Target: a band gap of 6.65 eV ± 0.01 eV for BN (wurtzite). Runs with HSE06@PBE in GPAW vary the biaxial strain in the (0001) plane until the target is met. Structure relaxation precedes these calculations and uses PBE. Runs are possible only at 0, +0.5, +1 and +1.5 %.

The first run, at 0 %, gives 6.62 eV. The first run sits at an end of the available range, and its value is too low. This leaves settings on one side only. The next run uses +1 % and gives 6.68 eV. A linear estimate places the target at about +0.50 %. Since +0.5 % is the nearest available setting, the next run uses it and gives 6.65 eV. That is within the tolerance. The search ends after three runs.